# Adjustment of biaxial strain in the (001) plane to reach a set density for C (diamond)

Calculations with PBE in ABINIT were used to find at which biaxial strain in the (001) plane the density of C (diamond) came to 3.597 g/cm³, within 0.010 g/cm³. The runs were restricted to the following settings: -1.6, -0.8, 0, +0.8 and +1.6 %.

At −0.8 %, the starting point, the result was 3.545 g/cm³.

The value so far was too low. Since stretching a crystal usually lowers its density, the next run used −1.6 %, which gave 3.596 g/cm³. The target of 3.597 g/cm³ was thereby met within the tolerance, and the search ended after two runs.